Searching crystals that contain barium for a desired effective hole mass

The question here is which of 9 crystals that contain barium has an effective hole mass of 2.18 mₑ to within 0.08 mₑ. We calculate the effective hole mass candidate by candidate with rev-vdW-DF2, using Quantum ESPRESSO 7.5.

The band gap of each candidate is known from earlier calculations and is listed below.

```
candidate  structure  band gap (eV)
BaSnO2          Pma2           1.76
Ba2Bi2Se5      P-3m1           0.47
BaGeBr4       P4/nmm           2.29
BaSn2PbF8       C2/m           3.93
Ba3SnI8         P3m1           1.59
BaSnO2        P4/nmm           1.69
BaPbF4        P4/nmm           4.15
BaO        rock salt           1.97
BaGeF4        P4/nmm           4.00
```

In earlier results for crystals that contain barium, candidates with a larger band gap mostly also had a larger effective hole mass, so we let the band gap steer the search.

We begin with BaGeBr4, whose effective hole mass comes out at 0.92 mₑ.

Since the value is too low, the next candidate should have a larger band gap. We chose BaGeF4, with 4.00 eV, and found 2.14 mₑ.

This meets the target of 2.18 mₑ within the tolerance, so the search ends with this crystal.